For Pd3Se2 (R32), the lattice parameter c should come to 7.7813 Å, within 0.0100 Å. Calculations with r2SCAN in the unnamed code determine the pressure needed. Calculations are available only at the following settings: 0, 2.5, 5, 7.5 and 10 GPa.

The search begins at 0 GPa, with a result of 7.8545 Å. So far the result is too high. It is known that pressure usually shortens the lattice parameters. The search therefore continues with 5 GPa and obtains 7.7081 Å. A straight line through the last two runs reaches the target at about 2.5 GPa. The nearest available setting is 2.5 GPa, which gives 7.7774 Å. This lies within the tolerance of the target, so the search ends after three runs.